## Crystals of space group I-42d screened for effective hole mass

The target is an effective hole mass of 0.35 mₑ, within 0.03 mₑ. The candidates are 8 crystals of space group I-42d. They are calculated one after the other with rev-vdW-DF2 in CP2K.

The band gap of every candidate has been calculated before. These values appear in the table.

| candidate | band gap (eV) |
|---|---|
| SiTe2 | 0.70 |
| SiS2 | 2.82 |
| ScInN2 | 1.77 |
| LiGaS2 | 2.75 |
| LiBS2 | 2.37 |
| AuBS2 | 1.32 |
| LiGaSe2 | 1.87 |
| AlAgTe2 | 1.02 |

The choice is guided by earlier results. For crystals of space group I-42d, a larger band gap mostly means a larger effective hole mass. LiBS2 is calculated first and gives 0.49 mₑ. Too high. Next comes LiGaSe2, whose band gap is smaller at 1.87 eV. Its result is 0.43 mₑ. By a linear estimate, the target corresponds to a band gap of about 1.20 eV. Among those left, AuBS2 (1.32 eV) is closest. The calculation gives 0.65 mₑ. The result for AuBS2 moved away from the target, against the rule of thumb. So the band gap is not all that counts. The search continues. Since the result is too high, the next choice is SiTe2, with a smaller band gap of 0.70 eV. The calculation gives 0.36 mₑ. The result matches the target within the tolerance. The search ends with this crystal after four runs.